The task is to find, among 9 crystals of four elements, one whose minimum direct gap is 1.501 eV to within 0.100 eV. Each candidate is calculated separately with HSE06 in VASP. All crystal structures had first been relaxed with PBEsol, and the calculations start from these. We already know the mean atomic mass of each candidate. The values are these:

```
candidate,mean atomic mass (u)
SrTiGaIr (F-43m),99
CaGaInTe4 (I-4),105
Zr2TiPb3O9 (Pm),66
LaCuSO (P4/nmm),63
LaLuAl2O6 (R32),46
LuCuBiI (P3m1),144
TiHgB2O6 (R-3),37
Mg2ZrTiO6 (P4/mmm),28
Na2TiMoO6 (R3),29
```

The choice is guided by earlier results for crystals of four elements, in which a higher mean atomic mass mostly comes with a smaller minimum direct gap.

1. The search starts with LaCuSO, which gives 2.897 eV.
2. The result is above the target. We therefore turn to a crystal with a higher mean atomic mass, namely SrTiGaIr (99 u), and obtain 1.571 eV.

This is the crystal we were looking for, so the search ends here.